Locating a given electron affinity among films with (11-20) faces that contain selenium

The question addressed was which of 9 films with (11-20) faces that contain selenium would have an electron affinity of 4.55 eV with a tolerance of 0.06 eV. Calculations with PBE+D3(BJ) in GPAW were performed on one candidate at a time. The atomic positions and cell shapes were taken from an earlier relaxation with PBE. Earlier calculations had already provided the band gap for each candidate, as shown below.

```
candidate	crystal structure	film	band gap (eV)
Be3Se2S(11-20)	–	11 Å, S at the surface	3.127
BeSe(11-20)	–	11 Å, Se at the surface	3.126
Zn2SeS(11-20)	P3m1	7.9 Å	2.322
Be3Se2O(11-20)	–	11 Å, O at the surface	3.167
Cd3SeS2(11-20)	P3m1	8.5 Å	1.530
Mg2SeS(11-20)	P3m1	4.1 Å	3.010
Cd3TeSeS(11-20)	P3m1	6.6 Å	1.546
MgZnSe2(11-20)	P3m1	8.3 Å	2.366
HgCdSe2(11-20)	P3m1	8.8 Å	1.090
```

The choice of candidates was guided by earlier results for films with (11-20) faces that contain selenium, in which the electron affinity was mostly smaller where the band gap was larger.

The first calculation, for Be3Se2S(11-20), yielded 2.90 eV. To raise the result, a candidate with a smaller band gap was selected, namely Cd3SeS2(11-20) (1.530 eV). It gave 4.38 eV. As the value fell short of the target, the next candidate was HgCdSe2(11-20), whose band gap was smaller at 1.090 eV. The result was 4.58 eV. This crystal matched the target of 4.55 eV, and the search ended after three runs.